Which of the 9 crystals of space group P4/mmm reaches a maximum zone-centre phonon frequency without LO shift of 263.03 cm⁻¹, within 4.00 cm⁻¹? We answer this by calculating candidates one at a time with PBEsol in GPAW 26.7.0.

Previous calculations supply the volume per atom of each candidate. They are summarised in the following table.

| candidate | volume per atom (Å³) |
|---|---|
| Co2NiRu | 11.16 |
| FePt | 13.50 |
| Sc2ZnPb | 20.51 |
| NiRuGe2 | 13.02 |
| NiIrSi4 | 14.17 |
| Na3I2Br | 29.50 |
| LiInCl2 | 21.16 |
| PbSb | 30.26 |
| PdPt | 14.76 |

Among crystals of space group P4/mmm, a larger volume per atom has mostly gone together with a lower maximum zone-centre phonon frequency without LO shift in earlier results. That trend helps decide which candidate to try next.

The search begins with FePt, with a maximum zone-centre phonon frequency without LO shift of 241.82 cm⁻¹. The target lies higher, so we went to a crystal with a smaller volume per atom: Co2NiRu, at 11.16 Å³, which gives 264.08 cm⁻¹. With this value inside the tolerance, the search is complete and this crystal is the answer.